Searching films with (11-20) faces for a target maximum atomic spin moment

We want a crystal with a maximum atomic spin moment of 2.6 μB, give or take 0.1 μB, from a set of 8 films with (11-20) faces. Each candidate gets its own PW91 calculation in SIESTA. Before the calculations, each structure was relaxed with PBEsol. From earlier calculations, we already know the density of states near the Fermi level of every candidate. The table lists them.

```
candidate           crystal structure                    film  DOS within 0.2 eV of the Fermi level (states/eV per atom)
Fe2TeSe(11-20)                  P-6m2                   5.8 Å                                                       1.01
Co3Ni3Pd2Pt(11-20)                  –  8 Å, Pt at the surface                                                       1.22
CoNiPd(11-20)                       –  8 Å, Pd at the surface                                                       1.16
FeMo2(11-20)                CdI2 type                   8.7 Å                                                       0.90
InCo3Ni3Pd2(11-20)                  –  8 Å, In at the surface                                                       1.22
FeCo3Ni3Pd2(11-20)                  –  8 Å, Fe at the surface                                                       1.14
MnPdTe2(11-20)                  P-3m1                   4.1 Å                                                       0.66
Fe2Ni2AsP(11-20)                 R-3m                   3.7 Å                                                       0.57
```

The choice is guided by earlier results for films with (11-20) faces. There, crystals with a higher density of states near the Fermi level mostly had a smaller maximum atomic spin moment.

The first candidate is Fe2TeSe(11-20). Its maximum atomic spin moment comes out at 2.0 μB. That is too low, so next is a crystal with a lower density of states near the Fermi level. This is FeMo2(11-20), at 0.90 states/eV per atom, and it gives 2.6 μB. That fits the target of 2.6 μB. The crystal is found after two runs.